We search 12 crystals of three elements for one with an elastic constant C12 of 150.4 GPa. A deviation of up to 6.0 GPa is accepted. Each candidate is calculated in turn with r2SCAN+rVV10 in the unnamed code.

Earlier calculations give the formation energy of each candidate. The table lists them.

\begin{tabular}{lrr}
\hline
candidate & structure & formation energy (eV/atom) \\
\hline
Ca3SnO & Pm-3m & -1.848 \\
CdPbI4 & R-3m & -0.982 \\
MgGeO3 & R-3 & -2.409 \\
SiSnS4 & P-4m2 & -0.576 \\
CaPb3I8 & P-3m1 & -1.287 \\
SiPbS4 & P-4m2 & -0.346 \\
WTeSe & P6\_3mc & -0.320 \\
Sc4GeTe7 & P-3m1 & -1.156 \\
YIn2N3 & P-3m1 & -0.695 \\
Be3HgO4 & I-42m & -2.083 \\
Be3CdO4 & I-42m & -2.355 \\
WMo3S8 & P-6m2 & -1.051 \\
\hline
\end{tabular}

For crystals of three elements, earlier results link formation energy and elastic constant C12. When the formation energy is higher, the elastic constant C12 is mostly lower. This guides the search.

Be3CdO4 is the first candidate. It gives an elastic constant C12 of 142.1 GPa. Since the result is too low, the next candidate has a lower formation energy. It is MgGeO3, whose formation energy is -2.409 eV/atom. The calculation gives 147.7 GPa. This crystal meets the target within the tolerance. No further candidates are needed.